We want to find the strain along [001] under uniaxial stress at which the minimum direct gap of SiO2 (Fd-3m) comes to 5.987 eV, to within 0.007 eV, and use r2SCAN calculations in GPAW 26.7.0 for this purpose. We cannot choose the setting freely, because runs are possible only at 0, +1.2, +2.4 and +3.6 %.

The search begins at +2.4 %, where the value is 6.002 eV. We are above the target, and with only one run the way forward is not clear. At +1.2 % the value is 6.030 eV. A linear estimate based on the last two runs places the target at roughly +3.0 %. At +3.6 %, the closest setting we can use, the result is 5.965 eV. At this point the target of 5.987 eV is bracketed by the neighbouring settings +2.4 % and +3.6 %, yet both results still miss the tolerance. The closest result belongs to +2.4 %, namely 6.002 eV. If we join the two results by a straight line, it crosses the target at about +2.9 %.